Using HSE06@PBE in GPAW, the number of layers is varied until the band gap of In2SeS (P3m1) lies within 0.050 eV of 1.448 eV. All calculations start from structures previously relaxed with PBE+D3(BJ). The available settings were limited to 1, 2, 3 and 4 layers.

The search begins at 3 layers, with a result of 1.546 eV.

Since the value is above the target and a single run gives no direction, a second run follows at 4 layers, giving 1.419 eV.

This is within the tolerance, and the search ends after two runs.